At which biaxial strain in the (0001) plane does the basal-plane phonon-limited resistivity at 300 K of Ta2C (CdI2 type) reach 12.70 μΩ cm, within 0.10 μΩ cm? We answer this with r2SCAN calculations in the unnamed code. The setting can take the values -3.6, -2.4, -1.2 and 0 %, and runs at intermediate settings are not possible.

The first run, at 0 %, gives 15.26 μΩ cm. Run one was made at the edge of the available settings. Its value was too high, which leaves settings on one side only. Setting −1.2 % comes next and gives 14.90 μΩ cm. The change was in the right direction but too small. The next run, at −3.6 %, yields 12.68 μΩ cm. That meets the target of 12.70 μΩ cm within the tolerance. The search ends after three runs.